The question considered here is which pressure brings the volume per atom of CoBiSO2 (Pmm2) to 14.31 Å³, to within 0.05 Å³. It is answered by calculations in VASP with rev-vdW-DF2. Runs were possible at 0, 1.5, 3 and 4.5 GPa only, and the discussion below is confined to these settings.

The first calculation, at 0 GPa, gives 14.92 Å³.

At 3 GPa, the calculation gives 14.28 Å³. This setting was selected because the preceding value was too high and because pressure lowers the volume per atom.

The result agrees with the target of 14.31 Å³ to within the tolerance, so no further runs are required.